### Picking out one of the crystals of space group P4/mmm by its effective electron mass

The goal is an effective electron mass of 0.582 mₑ, with a tolerance of 0.010 mₑ, among 8 crystals of space group P4/mmm. We work through them one by one with PBE calculations in VASP 6.6.1. Just so it's clear, the relaxation of the structures was done earlier, with r2SCAN.

Earlier calculations give us the band gap for each candidate. They are collected here:

<table>
<tr><th>candidate</th><th>band gap (eV)</th></tr>
<tr><td>Ba2ZrTiO6</td><td>2.28</td></tr>
<tr><td>Ba2HfTiO6</td><td>2.34</td></tr>
<tr><td>Zr3SiO8</td><td>0.62</td></tr>
<tr><td>SrSn2PbO6</td><td>1.49</td></tr>
<tr><td>Zr3HfO8</td><td>3.38</td></tr>
<tr><td>Ba2TiPbO6</td><td>0.81</td></tr>
<tr><td>BaSrTi2O6</td><td>1.79</td></tr>
<tr><td>RbKNb2O6</td><td>1.47</td></tr>
</table>

Earlier results for crystals of space group P4/mmm show that those with a larger band gap mostly have a larger effective electron mass. That gives us a way to choose the next candidate.

First we calculate SrSn2PbO6. The result is 0.242 mₑ.

Since that's too low, we look for a larger band gap. For Zr3HfO8 the band gap is 3.38 eV, and the result is 0.846 mₑ.

Fitting a straight line through the last two results gives a band gap near 2.55 eV. We pick Ba2HfTiO6, at 2.34 eV, the nearest one left, and get 0.668 mₑ.

Using a straight line through the two latest results, we'd want a band gap of about 1.84 eV. Among those left, BaSrTi2O6 is nearest at 1.79 eV, and its result is 0.582 mₑ.

This result falls within the tolerance, which makes this crystal the one being looked for.